Among 12 sheets that contain selenium, I wanted to find one with an ionisation energy of 4.44 eV, allowing 0.06 eV. Rather than calculating all of them, I computed the ionisation energy with HSE06@PBE in GPAW 26.7.0 for one candidate after another. I did not relax the structures with the method used for the properties but beforehand, with rev-vdW-DF2.

I begin with the band gap of the candidates, known from earlier calculations and given in the table below.

```
candidate                     form  band gap (eV)
WMoSe4                single layer           2.01
MoSe2      turned 180°, Se over Mo           1.69
PtSnSe4               single layer           1.80
Ge4TeSe3                  2 layers           0.97
WMoTe2Se2                 2 layers           1.52
Sn2TeSe               single layer           0.99
Sb4Te3Se3                 2 layers           0.55
ZrSe2                     2 layers           1.21
PdSeO3                single layer           2.58
PtSnSe2S2             single layer           1.45
Ge4Se3S               single layer           1.67
WSe2        turned 180°, Se over W           1.86
```

To choose among the candidates, I rely on a trend seen in earlier results for sheets that contain selenium: where the band gap is larger, the ionisation energy is mostly higher as well.

The search starts with PdSeO3. Its ionisation energy is 6.33 eV.

Since the value exceeds the target, the next candidate should have a smaller band gap. I chose Ge4TeSe3 (0.97 eV) and obtained 4.45 eV.

The search is over: this is the crystal that meets the target of 4.44 eV.